Which of 13 crystals of space group P3m1 has an elastic constant C12 of 126.2 GPa, within a tolerance of 6.0 GPa? To answer this, the elastic constant C12 is computed for each candidate in turn with MACE-MPA-0 in MACE 0.3.16.

For each candidate the volume per atom is known from prior calculations, as set out below.

\begin{tabular}{lr}
\hline
candidate & volume per atom (Å³) \\
\hline
MgZnCd2Se2S2 & 25.889 \\
ZrHfTiS6 & 17.650 \\
TaW2CN2 & 10.415 \\
Ta2VMoC2 & 12.826 \\
Co5Ni2Si2Ge2 & 11.838 \\
CoNiPd & 12.672 \\
AuPd3SnBi & 18.878 \\
V2Si3C5 & 10.951 \\
MgZn4CdO6 & 13.055 \\
Al2Cu2Ag2Au3 & 15.914 \\
SiGePbC & 19.970 \\
NiPdRuSi6 & 15.040 \\
MgZn3O4 & 12.349 \\
\hline
\end{tabular}

Among crystals of space group P3m1, previous calculations indicate that a larger volume per atom generally accompanies a lower elastic constant C12. The search is directed accordingly.

The initial candidate, TaW2CN2, gives a value of 231.1 GPa. Since the value exceeds the target, the search turns to a crystal with a larger volume per atom, namely AuPd3SnBi (18.878 Å³). The result is 94.7 GPa. According to a straight line through the two most recent results, the target corresponds to a volume per atom of about 16.924 Å³. The candidate closest to this value is ZrHfTiS6, with 17.650 Å³, and it produces 54.5 GPa. The result for ZrHfTiS6 moved away from the target, contrary to the rule of thumb, which shows that the volume per atom does not determine the outcome alone. The search continues nonetheless. Since the value falls short of the target, the search turns to a crystal with a smaller volume per atom, namely Co5Ni2Si2Ge2 (11.838 Å³). The result is 187.9 GPa. A linear estimate from the last two results puts the target near a volume per atom of 14.526 Å³. Of the candidates still available, NiPdRuSi6, at 15.040 Å³, is closest, and its calculation yields 131.6 GPa. Accordingly, this is the crystal sought, and no further candidates need to be examined.